The aim is to set the pressure so that LiCl (rock salt) reaches a density of 2.213 g/cm³, to within 0.010 g/cm³. Calculations with CHGNet 0.3.0 in the chgnet package are used for this. Only a fixed set of settings is allowed: 0, 1.5, 3, 4.5 and 6 GPa.

The first run is at 0 GPa. It gives 2.067 g/cm³. The current value is too low. It is known that pressure raises the density. This points towards 1.5 GPa, which gives 2.137 g/cm³. A straight line through the last two runs reaches the target at about 3.1 GPa. The nearest setting available is 3 GPa. It gives 2.216 g/cm³. That is close enough to 2.213 g/cm³. The search stops after three runs.

Here are all the runs from this section, listed in the order they were made.

```
pressure (GPa)  density (g/cm³)
0                         2.067
1.5                       2.137
3                         2.216
```